# Screening crystals that contain gallium for a wanted band gap

We are looking among 10 crystals that contain gallium for one with a band gap of 0.526 eV, to within 0.070 eV. Each candidate is calculated separately with optB88-vdW in SIESTA 5.4.2.

The table below lists the volume per atom of each candidate, taken from earlier calculations.

| candidate | volume per atom (Å³) |
|---|---|
| ZnGa4CdO8 (F-43m) | 11.4 |
| AlGaCu6 (Pmm2) | 12.5 |
| GaInAsP (P3m1) | 25.5 |
| AlGa2N3 (P6_3mc) | 11.5 |
| GaSe (R3m) | 26.0 |
| Ga3InSeS3 (P3m1) | 24.6 |
| Ga2InN3 (I-4m2) | 13.3 |
| AlGaIn4As6 (P3m1) | 27.9 |
| GaInS2 (P-6m2) | 24.6 |
| HfGaCo (P-62m) | 15.2 |

Earlier results for crystals that contain gallium show that those with a larger volume per atom mostly have a smaller band gap. We use this to guide the choice among the candidates.

For ZnGa4CdO8, the first candidate, the band gap is 1.821 eV.

The result is above the target. We move to a larger volume per atom and pick GaInS2 (24.6 Å³), which gives 0.711 eV.

Fitting a straight line to the last two results gives an estimated volume per atom of 26.8 Å³. GaSe, at 26.0 Å³, is the best match left. It yields 0.503 eV.

That is close enough to 0.526 eV, and this crystal is the one we were after.